## Finding the share of Ge replaced by Si that gives Ge (diamond) the wanted bulk modulus

Using VASP with PBEsol, we search for the share of Ge replaced by Si at which the bulk modulus of Ge (diamond) comes to 72.10 GPa within 1.00 GPa. Runs can be carried out at 0, 12.5, 50, 87.5 and 100 % but not in between or beyond these settings.

A first calculation at 100 % yields 93.76 GPa. Next came 87.5 %, which gave 90.50 GPa. It was chosen because the first run, made at the outermost setting, had produced a value that was too high, leaving only the settings on one side. A linear estimate from the last two results puts the target near 17 %. We therefore run at 12.5 %, the closest available setting, and obtain 71.65 GPa. Since this lies within the tolerance, no further runs are needed.